At which biaxial strain in the (100) plane does Ni2PtIrSi4 (Pm) have a density of states near the Fermi level of 0.259 states/eV per atom, to within 0.002 states/eV per atom? Calculations with PBEsol in VASP 6.6.1 are used to answer this. For now, the runs are limited to the settings -2.4, -1.2, 0, +1.2 and +2.4 %.

A first run at 0 % comes out at 0.279 states/eV per atom. Since the value is too high and a single run gives no direction, −1.2 % is tried next, with a result of 0.263 states/eV per atom.

Since the value moved the right way but fell short, −2.4 % is tried next, with a result of 0.258 states/eV per atom. With this result inside the tolerance, no further runs are needed.